## Finding the strain along [001] under uniaxial stress that gives Sr3HfTi2O9 (P4/mmm) a target mean nearest-neighbour distance

We want the strain along [001] under uniaxial stress at which Sr3HfTi2O9 (P4/mmm) has a mean nearest-neighbour distance of 2.1420 Å, give or take 0.0010 Å. The runs below use SevenNet-0 in SevenNet. The settings available are -2.4, -1.2, 0, +1.2 and +2.4 %. No other values can be run.

A first calculation at 0 % comes out at 2.1446 Å.

At this point the result is too high. The physics helps here: stretching a crystal usually moves its atoms apart. So −1.2 % is the sensible next step, and it returns 2.1375 Å.

Between −1.2 % and 0 % the result passes through 2.1420 Å, yet both land outside the tolerance. There is no setting in between to try. Of the two, 0 % comes closer, giving 2.1446 Å. Interpolating linearly, the target would be reached at roughly −0.4 %.